## Finding the strain along [100] under uniaxial stress that gives Zn2Hg2TeSe3 (Pm) the wanted volume per atom

The question for this entry: at which strain along [100] under uniaxial stress does the volume per atom of Zn2Hg2TeSe3 (Pm) reach 27.053 Å³, within 0.020 Å³? We answer it with PET-OMAD-S calculations in UPET 0.3.1. Runs are possible only at -2.4, -1.2, 0, +1.2 and +2.4 %.

The first run, at 0 %, gives 26.834 Å³.

The value so far is too low. Since stretching a crystal usually gives it more volume, the next setting to try is +2.4 %, which gives 27.061 Å³. This is within the tolerance, and the search is complete after two runs.